The question is which of 10 crystals of space group Cm has a minimum direct gap of 3.38 eV, within 0.10 eV. We calculate the minimum direct gap one candidate at a time, with TPSS in VASP 6.6.1. For the structures themselves we relied on a previous relaxation with PBE. The mean atomic mass is already known for each candidate, as listed below.

```
candidate,mean atomic mass (u)
ScAlGa2O6,31
ZrTa2HgO8,65
AlIn5P6,66
Mg2Cd3TeSe4,83
ZrTa2CdO8,58
ScAl3O6,22
Al3GaIn2N6,39
AlB5P6,22
Y2Al3GaN6,34
Zn2Cd3TeSe4,91
```

For crystals of space group Cm, earlier results suggest that where the mean atomic mass is higher, the minimum direct gap is mostly smaller. That points us toward the next candidate.

We start with Y2Al3GaN6, which gives 2.26 eV. We are below the target, so we move to a lower mean atomic mass and take ScAl3O6 (22 u). The result is 4.48 eV. A straight line through the last two results puts the target at a mean atomic mass of about 28 u. Of the remaining candidates, ScAlGa2O6 comes nearest (31 u), and it gives 3.39 eV. That matches the target of 3.38 eV, so this crystal is the one sought.